**Search among crystals of space group I-4m2 that contain gold for a set density**

Which of 13 crystals of space group I-4m2 that contain gold has a density of 7.62 g/cm³, within 0.20 g/cm³? We calculate the density one candidate at a time with PET-MAD-S 1.6 in UPET 0.3.1.

We start from the mean atomic mass of each candidate, already available and shown below.

| candidate | mean atomic mass (u) |
|---|---|
| TlAuTe2 | 164.14 |
| LaGa3Au | 109.01 |
| TlAuSe2 | 139.82 |
| Au4IN | 154.80 |
| MgGaAu | 97.00 |
| SrAuPdGe2 | 107.25 |
| Au4BrN | 146.97 |
| Au4NCl | 139.56 |
| CaAuPdSi2 | 79.93 |
| SrZnAu5 | 162.55 |
| In2AuBiSe2 | 132.26 |
| Au4NF | 136.81 |
| AlCuAu2 | 121.12 |

Candidates are chosen using a trend seen in earlier results for crystals of space group I-4m2 that contain gold. Those with a higher mean atomic mass mostly show a higher density.

Starting with SrAuPdGe2, we obtain 8.71 g/cm³. Since the value is above the target, we turn to MgGaAu, with a lower mean atomic mass of 97.00 u. It returns 7.66 g/cm³. This crystal falls within the tolerance and is therefore the match. The search took two runs.